For MgCdS2 (Cm), which share of S replaced by Te gives a density of 4.296 g/cm³, to within 0.060 g/cm³? Calculations with HSE06, run in the unnamed code, will tell us. Calculations are possible at 0, 25, 50, 75 and 100 %, but not at any setting in between.

A first run at 100 % yields 4.712 g/cm³. At the extreme setting the value is too high. With no setting further out to try, the search has to continue on the opposite side, and 75 % is the next candidate. Its result is 4.543 g/cm³. A linear estimate from the last two runs puts the target at about 38 %. The nearest setting we can use is 50 %, giving 4.292 g/cm³. That is within the tolerance, so the search finishes after three runs.